# Using the share of Mg replaced by Ca to bring the Debye temperature of MgSe (rock salt) to a chosen value

The question was at which share of Mg replaced by Ca the Debye temperature of MgSe (rock salt) would reach 297.05 K, within 3.00 K, and we answered it with SevenNet-0 calculations in SevenNet. Only the settings 0, 25, 50, 75 and 100 % are admissible for the calculations.

At 50 %, the starting point, the calculation gave 319.28 K. The value so far was too high. One point could not tell us the direction, so a second run at 0 % was needed, and it gave 338.63 K.

That step went the wrong way, so we crossed to the other side and ran at 75 %. It gave 297.80 K. That fell inside the tolerance, and we were done after three runs.